**Finding the thickness of a hydrogen-capped film with (11-20) faces that gives SiGe (R-3m) the electron affinity we want**

At which thickness of a hydrogen-capped film with (11-20) faces does SiGe (R-3m) reach an electron affinity of 3.76 eV, within 0.03 eV? We answer that by running LDA calculations in SIESTA 5.4.2. Before any of this, the crystal structures were relaxed using PBE. The runs are limited to 4, 6, 7.9 and 9.9 Å, with nothing in between.

Our first run is at 4 Å, and it comes out at 3.07 eV. Too low on the first try, and that was at the end of the range, so there is nothing further in that direction. We go to 7.9 Å, which comes out at 3.60 eV.

We're getting closer, but we need to go further. At 9.9 Å we get 3.76 eV. That lands inside the tolerance around the target of 3.76 eV, so we stop.